**Finding the biaxial strain in the (001) plane that gives Mg3ZnO4 (Pm-3m) the wanted mean nearest-neighbour distance**

The aim is to locate the biaxial strain in the (001) plane for which Mg3ZnO4 (Pm-3m) has a mean nearest-neighbour distance of 2.0459 Å, accurate to 0.0030 Å, and LAMMPS calculations at the rigid-ion Morse level serve this purpose. Because runs can be performed only at -3, -2, -1 and 0 %, the discussion that follows is confined to these settings.

The first run, at 0 %, gives 2.1112 Å. The result so far was too high, and since stretching a crystal usually moves its atoms apart, the next run used −1 %, which gave 2.0901 Å. A linear estimate based on the two latest runs gives roughly −3.1 %, and the calculation at the closest available setting, −3 %, returns 2.0478 Å. As this result falls within the tolerance around the target of 2.0459 Å, the search stopped at this point.